The question is: what biaxial strain in the (11-20) plane brings the volume per atom of Ta3SnS6 (P6_3/mcm) to 20.92 Å³, to within 0.04 Å³? The calculations use MACE-MPA-0 in MACE 0.3.16. Runs can be done at -2.4, -1.6, -0.8 and 0 %, and at no other setting.

At 0 %, the first run gives 21.64 Å³. At this point the result is too high. It is known that stretching a crystal usually gives it more volume. Applying this, the next setting is -0.8 %, and the run gives 21.39 Å³. The linear estimate from the last two runs is about -2.30 %. At -2.4 %, the nearest available setting, the result is 20.90 Å³. This lies within the tolerance around the target, and the search is complete after three runs.

For reference, the runs described so far are given below in the order of calculation.

```
strain (%),volume per atom (Å³)
0,21.64
-0.8,21.39
-2.4,20.90
```